# Finding the share of Ga replaced by Al that gives Ga4In4Se5S3 (Pm) a chosen lattice parameter c

Which share of Ga replaced by Al brings the lattice parameter c of Ga4In4Se5S3 (Pm) to 16.288 Å, give or take 0.009 Å? Runs with PBE+D3(BJ) in VASP settle it. The available runs cover 0, 25, 50, 75 and 100 % and nothing in between.

The first run, at 75 %, gives 16.358 Å.

That is too high, and a single run does not show which way to go, so a second run follows at 50 %. It gives 16.317 Å.

Treating the change between the last two runs as linear, we expect the target near 32 %. The run at 25 %, the nearest available, gives 16.284 Å.

With the target reached within the tolerance, no further runs are needed. In total the search took three runs.